**Exercise: matching a volume per atom within a set of crystals that contain indium**

Suppose a volume per atom of 25.057 Å³ is required, within 0.700 Å³. Which of 12 crystals that contain indium provides it? We calculate candidates one at a time, using VASP with PBEsol. The mean atomic mass of each candidate is already known and listed below.

\begin{tabular}{lr}
\hline
candidate & mean atomic mass (u) \\
\hline
InAuAsCl (R3m) & 105.5 \\
AlIn3N4 (Pmm2) & 53.4 \\
InCo2 (C2/m) & 77.6 \\
AlInP2 (P-4m2) & 50.9 \\
Al2In4Sb5N (P3m1) & 94.7 \\
InPt2Bi (Pmn2\_1) & 178.5 \\
Ga2InN3 (P6\_3mc) & 49.4 \\
GaInB2N4 (Amm2) & 32.8 \\
Al3GaIn8P12 (P1) & 60.0 \\
Ga3In3As4P2 (Cm) & 76.3 \\
Al3GaIn3As7 (R3m) & 72.8 \\
YSc4AlIn2N8 (Pm) & 39.8 \\
\hline
\end{tabular}

Earlier results for crystals that contain indium show that those with a higher mean atomic mass mostly have a larger volume per atom. This guides the choice of the next candidate.

1. The first candidate is Al2In4Sb5N, whose volume per atom comes out as 29.511 Å³.
2. Too high, then. Next is Al3GaIn3As7, whose mean atomic mass of 72.8 u is lower, and it yields 25.091 Å³.

That result matches the target of 25.057 Å³, and the search stops after two runs.